### Searching crystals that contain germanium for a chosen band gap

Which of 10 crystals that contain germanium has a band gap of 2.64 eV, within 0.10 eV? To find out, we calculate the band gap with HSE06@PBE in GPAW 26.7.0, one candidate at a time. Before these calculations, the structures had been relaxed with PBE. The mean atomic mass of every candidate is already known:

| candidate | mean atomic mass (u) |
|---|---|
| GeSnO4 (P2_12_12) | 43 |
| KAlGeO4 (P6_3) | 29 |
| GeSnC2 (P3m1) | 54 |
| Li2WGeO6 (R-3) | 37 |
| BaGeF6 (R-3m) | 40 |
| GeSn2N4 (P2_1/m) | 52 |
| Si2GeS6 (C222) | 36 |
| Li4GeS3O (Cmc2_1) | 24 |
| SiGe3O8 (C2) | 31 |
| K2Si2Ge2O7 (P-3m1) | 30 |

Earlier results for crystals that contain germanium offer a useful guide: those with a higher mean atomic mass mostly have a smaller band gap. The first candidate is Li2WGeO6, with a band gap of 4.27 eV. The value lies above the target. A crystal with a higher mean atomic mass should help, so GeSnO4 (43 u) is next, giving 2.64 eV. With this result, the search is over: this is the crystal we wanted, found after two runs.